This section seeks, among 10 crystals that contain hafnium, one whose minimum direct gap is 4.54 eV within 0.20 eV. Each candidate is calculated in turn with r2SCAN in the unnamed code.

Values of the formation energy, known from earlier calculations, are collected below for all candidates.

| candidate | structure | formation energy (eV/atom) |
|---|---|---|
| ScHfTiCuO6 | R3 | -3.0657 |
| MgHf2ZnO6 | R3 | -3.1185 |
| Zr4HfO10 | I4/m | -3.6969 |
| HfO2 | I4_1/amd | -3.7685 |
| HfGe2SnO8 | I-4 | -2.2769 |
| ZrHfS4 | P2_1/m | -1.7739 |
| BaNaHfBiO6 | F-43m | -2.4195 |
| SrHf2PbO6 | Imm2 | -3.2040 |
| La2MgHfO6 | R-3 | -3.6173 |
| SrHfO3 | cubic perovskite | -3.6150 |

Among crystals that contain hafnium, a higher formation energy has mostly gone with a smaller minimum direct gap in earlier results, and the choice of candidates follows this.

A first calculation for SrHf2PbO6 yields 4.17 eV.

Since the value is too low, a crystal with a lower formation energy is chosen next. This is SrHfO3, with -3.6150 eV/atom, and it gives 4.59 eV.

With this result inside the tolerance, the search among crystals ends after two runs.